In this example we had 12 crystals that contain lithium and wanted to find one with a transverse speed of sound of 4.56 km/s, within 0.10 km/s. We calculated the transverse speed of sound with MACE-MPA-0 in MACE 0.3.16, one candidate at a time.

For each candidate, the mean nearest-neighbour distance was available from earlier calculations, and we gathered these values into the table below.

```
candidate            structure  mean nearest-neighbour distance (Å)
LiNbO3        cubic perovskite                                2.163
LiHgO                   P4/mmm                                2.176
CaLi2Si                  Pm-3m                                2.731
LiGa3               Cu3Au type                                2.885
Li4Al3GaO8                  C2                                1.833
CaLiZn2                  F-43m                                2.906
Na3LiI4                  P-43m                                2.937
Li2HgSiTeSe3                P1                                2.455
Li8SeS3                  Pm-3m                                2.507
BaLi2O2               I4_1/amd                                2.003
LiGaSe2                  I-42d                                2.481
LiInSi2O6                 Pmm2                                1.786
```

We used a trend seen in earlier results for crystals that contain lithium: those with a larger mean nearest-neighbour distance mostly had a lower transverse speed of sound. This guided which candidate we picked.

As the first candidate we took Li8SeS3. The result was 3.92 km/s. Since the value was too low, the next candidate needed a smaller mean nearest-neighbour distance. We took LiNbO3 (2.163 Å), which gave 4.62 km/s. That was close enough, and we had found the crystal we were after.